The density of GaSb (zinc blende) should come to 5.583 g/cm³, within 0.010 g/cm³. I search over the biaxial strain in the (001) plane, with LDA in SIESTA 5.4.2. My choice is limited to -2, -1, 0, +1 and +2 %.

I start at 0 %. It gives 5.647 g/cm³. Current result: too high. Because stretching a crystal usually lowers its density, the next setting is +2 %. It gives 5.531 g/cm³. A straight line through the last two runs reaches the target at about +1.1 %. The nearest setting available is +1 %, which gives 5.587 g/cm³. That meets the target of 5.583 g/cm³, and I end the search.

The table lists every run so far, in the order of execution.

| strain (%) | density (g/cm³) |
|---|---|
| 0 | 5.647 |
| 2 | 5.531 |
| 1 | 5.587 |